# Tuning the lattice parameter c of Sn4Se3S5 (Cm) by share of Sn replaced by Ge

At which share of Sn replaced by Ge does the lattice parameter c of Sn4Se3S5 (Cm) come to 7.400 Å, within 0.002 Å? The question is addressed by calculations with PBEsol, carried out in SIESTA 5.4.2. Calculations are available only at 0, 25, 50, 75 and 100 %, so the question can be answered only for these settings.

At 50 %, the initial calculation yields 7.393 Å.

With the result below the target and no direction yet known, a second run at 25 % is needed. It gives 7.399 Å.

Since the target of 7.400 Å is met within the tolerance, the search stops here.